Exercise: finding a target band gap among crystals of space group Cmc2_1 that contain nitrogen

Among 8 crystals of space group Cmc2_1 that contain nitrogen, which one has a band gap of 1.5 eV, to within 0.1 eV? Each candidate is calculated in turn with r2SCAN, using VASP. Structural relaxation was done beforehand, with PBE. For every candidate, the mean atomic mass is already known and is given in the following table.

| candidate | mean atomic mass (u) |
|---|---|
| Ti2N2O | 27.95 |
| Ga2InN3 | 49.38 |
| Al3PN2 | 23.32 |
| AlIn2N3 | 49.77 |
| Al3GaP2N2 | 30.08 |
| Si2N2O | 20.04 |
| ScIn2N3 | 52.77 |
| Ti2SN2 | 31.16 |

In earlier results for crystals of space group Cmc2_1 that contain nitrogen, crystals with a higher mean atomic mass have usually had a smaller band gap. The search makes use of this trend.

1. Our first candidate, AlIn2N3, gives 1.3 eV.
2. To bring the value up, we pick a crystal with a lower mean atomic mass: Ga2InN3, at 49.38 u. This gives 1.0 eV.
3. The result for Ga2InN3 moved away from the target, against the rule of thumb, so the mean atomic mass is not all that matters. The search continues. To bring the value up, we pick a crystal with a lower mean atomic mass: Ti2SN2, at 31.16 u. This gives 1.5 eV.

As this falls within the tolerance, the search ends with this crystal, after three runs in total.